# Matching a desired band gap across crystals of space group I4_1/amd

To find a crystal among 10 crystals of space group I4_1/amd with a band gap of 5.4 eV (within 0.2 eV), candidates were calculated one after another at the LDA level using VASP.

From earlier calculations, the formation energy is available for all candidates. These values are listed below.

```
candidate	formation energy (eV/atom)
CeO2	-3.58
MgCuO2	-1.92
YGaN2	-1.13
NbO2	-2.96
LiAgH2	-0.19
HfSiO4	-3.64
In2S3	-0.67
SnO2	-1.97
ThGeO4	-3.16
ThSi2	-0.66
```

In earlier results for crystals of space group I4_1/amd, crystals with a higher formation energy mostly had a smaller band gap, which guides the selection here.

The first candidate is In2S3, with a calculated band gap of 0.9 eV. The value lies below the target, and the next candidate, CeO2, has a lower formation energy of -3.58 eV/atom. It yields 1.7 eV. As the result is too low, HfSiO4 was taken next because of its lower formation energy, -3.64 eV/atom, and it gives 5.4 eV. Since this lies within the tolerance, this crystal is the one that was looked for, and three runs were needed in all.